Using CHGNet 0.3.0 in the chgnet package, runs on Ti3O (P312) are made at several values of biaxial strain in the (0001) plane until the volume per atom comes to 13.548 Å³, within 0.020 Å³. No settings other than -2, -1, 0, +1 and +2 % could be computed in this series.

The first run, at 0 %, gave 13.690 Å³. Given that stretching a crystal usually gives it more volume, a value that is too high indicates on which side the next setting should lie. Accordingly, -1 % was chosen and gave 13.598 Å³.

A linear estimate from the last two results places the target near -1.5 %. The run at -2 %, the closest setting available, gave 13.542 Å³. The result agrees with the target of 13.548 Å³ within the tolerance, so no further runs are needed. The search took three runs.